Problem: find the pressure for which the density of ZrSnS4 (P-4m2) is 4.509 g/cm³, within 0.010 g/cm³. Method: calculations with PBEsol, carried out in VASP. Only the settings 0, 1, 2 and 4 GPa are available for the runs, so the answer has to be one of these.

We start at 0 GPa. The result is 4.450 g/cm³. The value so far is too low. Since pressure raises the density, the next setting to try is 2 GPa, which gives 4.561 g/cm³. The linear estimate from the last two runs is about 1.1 GPa. The closest setting we can use is 1 GPa, and there the result is 4.507 g/cm³. Since this value lies within the tolerance, no further run is needed.